The task is to find the shear strain between [100] and [001] at which the mean nearest-neighbour distance of Cr2AgBiO8 (I-4) reaches 1.7613 Å, within 0.0010 Å. Each run is a PET-MAD-S 1.6 calculation in UPET. The set of permitted settings is limited to 0, +1.8, +3.6 and +5.4 %.

The first run, at 0 %, gives 1.7893 Å. With the first run at an end of the range and its value too high, only one direction is left to explore. The workflow continues with +3.6 %: 1.7661 Å.

The direction was right, the step too small. Continuing to +5.4 % gives 1.7619 Å. With this result inside the tolerance, the workflow finishes after three runs.